## Locating a target refractive index among crystals that contain scandium

Which of the 8 crystals that contain scandium reaches a refractive index of 1.5, within 0.1? To answer this, PBEsol calculations in VASP are run for one candidate at a time.

Each candidate's band gap, known from earlier calculations, appears in the following table.

| candidate | structure | band gap (eV) |
|---|---|---|
| Sc2Ti2O7 | Fd-3m | 2.27 |
| YSc2Al2N5 | R-3m | 0.32 |
| ScAl2GaN4 | R3m | 1.27 |
| Sr2ScNbO6 | Amm2 | 1.58 |
| Sc2CuAgO4 | P-6m2 | 1.99 |
| ScAlIn2N4 | R-3m | 1.69 |
| LuScAl2O6 | Imm2 | 3.80 |
| ScPO4 | I-4 | 5.23 |

Earlier results for crystals that contain scandium show that those with a larger band gap mostly have a lower refractive index, and this guides the choice. The first candidate is ScAl2GaN4, with a refractive index of 2.7. With the result too high, ScPO4 is chosen for its larger band gap of 5.23 eV. It yields 1.5. With this result, the crystal sought has been found.